Among 10 films with (001) faces, one with an electron affinity of 3.755 eV to within 0.100 eV is sought. Each candidate in turn is calculated with r2SCAN in GPAW.

For each candidate the band gap is already known from earlier work of this kind and appears in the table that follows.

| candidate | crystal structure | film | band gap (eV) |
|---|---|---|---|
| CaI2(001) | Pnnm | 13.7 Å | 4.155 |
| NaBF4(001) | Cmcm | 10.4 Å | 8.855 |
| CsReO4(001) | I4_1/amd | 14.7 Å | 4.523 |
| SiGeO4(001) | P2_1/c | 7.0 Å | 3.670 |
| AgCl(001) | rock salt | 16.3 Å | 1.518 |
| CsK2I3(001) | – | 12 Å, K at the surface | 4.192 |
| AlGaS3(001) | C2/m | 20.3 Å | 1.766 |
| LiBr(001) | rock salt | 8.3 Å | 5.668 |
| Li4PH(001) | I4_1/a | 12.1 Å | 1.720 |
| YNbO4(001) | P2/c | 7.9 Å | 4.018 |

The choice of candidates rests on earlier results for films with (001) faces: in these, a larger band gap usually comes with a smaller electron affinity.

The search starts with CsK2I3(001), which gives 1.737 eV. This is too low, so a crystal with a smaller band gap comes next: AgCl(001), with a band gap of 1.518 eV. It gives 4.193 eV. A linear estimate from the last two results places the target near a band gap of 1.995 eV. The closest remaining candidate is AlGaS3(001), at 1.766 eV, which yields 5.043 eV. The rule of thumb fails for AlGaS3(001), whose result lies further from the target. Other things besides the band gap matter, and the search continues. To bring the value down, a crystal with a larger band gap is needed. SiGeO4(001), with 3.670 eV, gives 3.772 eV. The value matches 3.755 eV within the tolerance, so this is the crystal sought.